Calculations with MACE-MPA-0 in MACE are carried out on 11 crystals that contain tantalum, one at a time, to find one with a maximum zone-centre phonon frequency without LO shift of 234.8 cm⁻¹, within 20.0 cm⁻¹. Each candidate is listed below together with its mean atomic mass, which is already known.

<table>
<tr><th>candidate</th><th>structure</th><th>mean atomic mass (u)</th></tr>
<tr><td>Ta2Pt3Ir3B2</td><td>P4mm</td><td>154.54</td></tr>
<tr><td>TaCu2</td><td>P6/mmm</td><td>102.68</td></tr>
<tr><td>TaNbVC3</td><td>I4mm</td><td>60.14</td></tr>
<tr><td>ZrTaAl4</td><td>Imma</td><td>63.35</td></tr>
<tr><td>HfTaSi</td><td>Fmmm</td><td>129.17</td></tr>
<tr><td>Sr2TiTaO6</td><td>I4/m</td><td>50.01</td></tr>
<tr><td>Ti3Ta2CuRu4</td><td>P4mm</td><td>97.33</td></tr>
<tr><td>Ta4WMo5</td><td>P4/mmm</td><td>138.74</td></tr>
<tr><td>Li2TaAsO6</td><td>R-3</td><td>36.57</td></tr>
<tr><td>Ti2TaC2</td><td>P6_3/mmc</td><td>60.14</td></tr>
<tr><td>K3TaNb2O9</td><td>Cmmm</td><td>41.87</td></tr>
</table>

Among crystals that contain tantalum, a higher mean atomic mass has mostly been found together with a lower maximum zone-centre phonon frequency without LO shift in earlier results, and the search is directed accordingly.

The first candidate is HfTaSi, whose maximum zone-centre phonon frequency without LO shift comes out as 278.7 cm⁻¹.

As the result is too high, a candidate with a higher mean atomic mass is taken next. For Ta4WMo5 (138.74 u), the calculation gives 249.3 cm⁻¹.

This is the crystal that was sought, and the search concludes here.